The aim is to find the biaxial strain in the (0001) plane at which the band gap of BaSb2O6 (P-31m) reaches 3.54 eV, within 0.04 eV. Calculations with r2SCAN in the unnamed code answer this. Calculations could be carried out at -1.2, 0, +1.2 and +2.4 % and at no other settings.

At 0 %, the calculation yields 3.78 eV. This is too high. One run does not show which direction to go, so a second run is made at +1.2 %. It gives 3.52 eV. The tolerance is met, and the search stops after two runs.